Picking a candidate from films that contain germanium with a given work function

To find which of 15 films that contain germanium has a work function of 4.53 eV within 0.08 eV, I calculated the work function for one candidate at a time with LDA in GPAW 26.7.0.

Here are the mean nearest-neighbour distances of the candidates, taken from calculations done before:

| candidate | crystal structure | film | mean nearest-neighbour distance (Å) |
|---|---|---|---|
| Ni2SiGe(010) | P2_1/m | 5.0 Å | 2.2410 |
| Ge2Sn2F(0001) | – | 14 Å, H-capped, F at the surface | 2.2681 |
| Si3Ge2C(11-20) | P3m1 | 7.2 Å | 2.1248 |
| HfTiGe2(010) | Amm2 | 3.8 Å | 2.6447 |
| TiSiGe(010) | C2/c | 8.3 Å | 2.5184 |
| HfGe2(001) | Cmcm | 5.6 Å | 2.6144 |
| TiTaSi2Ge2(110) | F222 | 6.3 Å | 2.4501 |
| Pt2SiGe(100) | Pmn2_1 | 5.4 Å | 2.3924 |
| Si2GeC(11-20) | R3m | 8.3 Å | 2.0026 |
| ZrPt4Si2Ge(100) | – | 7 Å, Zr at the surface | 2.4349 |
| NiGe(100) | Pnma | 10.5 Å | 2.3145 |
| ScRuGe(10-10) | P-62m | 5.9 Å | 2.5205 |
| Ge2Sn2Cl(0001) | – | 14 Å, H-capped, Cl at the surface | 2.4326 |
| CoNiSiGe(110) | P4mm | 4.4 Å | 2.2851 |
| PtIrGe2(100) | Pmn2_1 | 7.3 Å | 2.4176 |

Looking at earlier results for films that contain germanium, the ones with a larger mean nearest-neighbour distance mostly show a smaller work function, so the mean nearest-neighbour distance serves as a guide in the choice. The calculation for Ge2Sn2Cl(0001), the first candidate, gives 6.18 eV. Too high. A larger mean nearest-neighbour distance should help, so HfTiGe2(010) is next, with a mean nearest-neighbour distance of 2.6447 Å, and it gives 4.28 eV. Fitting a straight line to the last two results gives a mean nearest-neighbour distance of about 2.6168 Å. The remaining candidate closest to that is HfGe2(001) (2.6144 Å), and it comes out at 4.51 eV. So this crystal is the one, found after three runs.